### Screening crystals of three elements for a target density

We are looking for a crystal among 10 crystals of three elements whose density is 7.430 g/cm³, to within 0.200 g/cm³. Each candidate is calculated with MACE-MPA-0 in MACE, one after the other. To guide the choice, the table gives the mean atomic mass of every candidate, which we already have.

```
candidate     structure  mean atomic mass (u)
YAlO3              Imma                    33
TaAlO4             P2/c                    45
LaCoSb3            C2/m                   113
Mg3SeS2           P-3m1                    36
LiMgP      half-Heusler                    21
LiAuS              Fddd                    79
GaIn4P5             R3m                    68
NaLiC2             C2/c                    13
TiSiC2             P3m1                    25
Nb4WC5             R-3m                    62
```

For crystals of three elements, previous results suggest that the mean atomic mass and the density tend to rise together: a higher mean atomic mass mostly means a higher density. The search makes use of this. For the first candidate, LiMgP, the result is 1.924 g/cm³. The result is below the target, which points to a crystal with a higher mean atomic mass. Next is LiAuS (79 u), giving 6.646 g/cm³. This falls short of the target. A candidate with a higher mean atomic mass is needed, and LaCoSb3, with a mean atomic mass of 113 u, gives 7.455 g/cm³. This is within the tolerance, so this crystal is the one sought.